Finding a crystal with a given formation energy among crystals that contain tungsten

This section identifies which of 13 crystals that contain tungsten has a formation energy of -1.7606 eV/atom, within 0.0700 eV/atom. We calculated candidates one by one with PBE in GPAW. The mean atomic mass of each candidate is known and given in the table.

| candidate | structure | mean atomic mass (u) |
|---|---|---|
| TaNiWMo | F-43m | 129.9 |
| PtW3Si5 | Imm2 | 98.6 |
| WSiO4 | F-43m | 46.0 |
| TaWMo2P4 | Cm | 85.1 |
| Ta2WSi6 | C222 | 79.4 |
| WSnO5 | Pmm2 | 54.6 |
| Ba3WS6 | Fm-3m | 78.8 |
| WMoSi4 | Cmme | 65.4 |
| W3MoSi7Ge | I4mm | 76.4 |
| TiWTe8 | P422 | 125.3 |
| Ga2WB2 | Imm2 | 69.0 |
| NbWC2 | Imm2 | 75.2 |
| HfWC2 | P3m1 | 96.6 |

Among crystals that contain tungsten, a higher mean atomic mass mostly goes with a higher formation energy, according to earlier results. This trend guided the search.

1. The first candidate is TiWTe8. Its formation energy is -0.1996 eV/atom.
2. To lower the result, we chose WMoSi4, whose mean atomic mass is lower (65.4 u). This gives -0.4098 eV/atom.
3. The result exceeds the target. WSiO4, with its lower mean atomic mass of 46.0 u, gives -1.7650 eV/atom.

The result is within the tolerance, so the search ends with this crystal after three runs.